# Finding the pressure at which Ti2NbW3N6 (P3m1) has a desired volume per atom

The aim was to find the pressure at which Ti2NbW3N6 (P3m1) attained a volume per atom of 9.88 Å³ within 0.01 Å³. Calculations were performed with r2SCAN in VASP 6.6.1. Only the settings 0, 2.5, 5, 7.5 and 10 GPa were available for the calculations.

A first calculation was performed at 5 GPa and yielded 9.94 Å³. It is known that pressure lowers the volume per atom. As the current value was too high, 7.5 GPa was tried next and yielded 9.88 Å³. The result was accordingly accepted as matching the target of 9.88 Å³, and the search was stopped.